Searching among crystals that contain titanium for a crystal with a prescribed density

We search 8 crystals that contain titanium for a crystal with a density of 2.379 g/cm³, accepting deviations up to 0.200 g/cm³. Each candidate is calculated separately with SevenNet-l3i5+D3(BJ) in SevenNet. To guide the search, we use the mean atomic mass, which is known for each candidate and is shown below.

| candidate | mean atomic mass (u) |
|---|---|
| PbTiO3 (cubic perovskite) | 60.6 |
| BaSrTi2O6 (Imm2) | 41.7 |
| ZrTiO4 (P2_1) | 33.8 |
| Ba2ZrHf2TiPb2O12 (Fmmm) | 68.9 |
| Ti2NiPtGe2 (P-4m2) | 82.5 |
| TiO2 (P6_3/mmc) | 26.6 |
| Ba2TiSnO6 (P4/mmm) | 53.7 |
| Hf2Ti3O10 (R-3m) | 44.0 |

Earlier results for crystals that contain titanium show that those with a higher mean atomic mass mostly also have a higher density, and this guides the choice of the next candidate. The search starts with PbTiO3, whose density is calculated to be 8.199 g/cm³. Because the last result is too high, we move to ZrTiO4, whose mean atomic mass of 33.8 u is lower. The calculation yields 5.220 g/cm³. This is too high, so the next candidate should have a lower mean atomic mass. We choose TiO2, whose mean atomic mass is 26.6 u, and obtain 1.796 g/cm³. In total, three runs were carried out, and the search ends without locating the wanted crystal. From the trend in the results and the guiding rule, its mean atomic mass ought to lie between 26.6 u and 33.8 u, but the remaining candidates all fall outside this window. The nearest value found belongs to TiO2 and amounts to 1.796 g/cm³.